## A worked search: electron affinity across films that contain phosphorus

We have 9 films that contain phosphorus. We want one with an electron affinity of 3.94 eV, give or take 0.03 eV. Each candidate is calculated in turn, using TPSS in VASP. Before these calculations, each structure was relaxed with PBE.

Before we start, here is the band gap of each candidate, taken from earlier calculations.

```
candidate        crystal structure                    film  band gap (eV)
Al2AsP(11-20)                  R3m                  11.9 Å           1.19
Al5GaAs4P2(010)                 Cm                  18.0 Å           1.05
AlP(110)               zinc blende                   7.8 Å           1.55
Mg2PCl(11-20)                 P3m1                   7.9 Å           1.76
ZnSiP2(110)                  I-42d                  17.2 Å           1.00
In5As2P3(100)                I-4m2                   6.4 Å           0.58
Ga4AsP2N(100)                    –   8 Å, N at the surface           1.47
Ga4SbAsP2(100)                   –  8 Å, Sb at the surface           1.46
Ga2AsP(100)                      –  8 Å, As at the surface           1.65
```

Among films that contain phosphorus, a larger band gap mostly goes with a smaller electron affinity. This guides our choice.

First up: AlP(110). We get an electron affinity of 4.30 eV. Too high, so the next pick has a larger band gap. That is Mg2PCl(11-20), at 1.76 eV, and it comes out at 3.24 eV. A linear estimate gives a band gap of about 1.62 eV. We choose Ga2AsP(100), whose band gap of 1.65 eV is the closest remaining. The calculation gives 3.72 eV. The search is over, and it found no match. Keep in mind what the rule told us. The wanted band gap lies between 1.55 eV and 1.65 eV. Every untried candidate falls outside this range. For reference, Ga2AsP(100) gave the closest result, 3.72 eV.